Among 13 crystals that contain gallium, a crystal with a minimum direct gap of 1.290 eV, to within 0.050 eV, was sought. Candidates were calculated one after another with LDA, using GPAW. The crystal structures had been relaxed beforehand with r2SCAN.

Values of the mean atomic mass, already known for every candidate, are given in the table below.

```
candidate   structure  mean atomic mass (u)
Sc5GaN6          Amm2                 31.55
Al4GaB3As8         Cm                 50.59
Li2GaInS4       I-42m                 40.83
GaInAg2S4       I-42m                 66.07
ScGa2N3          Immm                 37.74
Ga3InP4          P3m1                 55.99
Al2Ga3InN6         Cm                 38.50
MgGa2Se4        I-42m                 68.52
YAl2GaO6           R3                 30.86
GaP          P4_2/mnm                 50.35
AlGa2As2P        Imm2                 57.87
Ga4As3P            Cm                 66.83
Ga5As2P3           C2                 59.14
```

Among crystals that contain gallium, a higher mean atomic mass had been found mostly to go with a smaller minimum direct gap in earlier results. The search made use of this trend. The first candidate was Ga3InP4, whose minimum direct gap came out as 0.576 eV. Being too low, the result led to the choice of GaP, a crystal with a lower mean atomic mass of 50.35 u, which yielded 1.314 eV. With this result the search was complete, as the crystal met the target.